At which strain along [100] under uniaxial stress does the minimum direct gap of W4TeS7 (Cm) come to 1.886 eV, to within 0.005 eV? Calculations with HSE06@PBE in GPAW 26.7.0 are used to answer this. The structural parameters on which these values rest were obtained in an earlier relaxation with PBE+D3(BJ). Calculations are available only at the following settings: -1.6, -0.8, 0, +0.8 and +1.6 %.

Starting at 0 %, the value obtained is 1.935 eV. As the result exceeds the target and the direction of change is not yet known, a further run follows at -1.6 %, giving 1.885 eV. This lies within the tolerance around the target of 1.886 eV, and the search ends after two runs. If the runs are interpolated, a value of precisely 1.886 eV corresponds to a setting of approximately -1.568 %.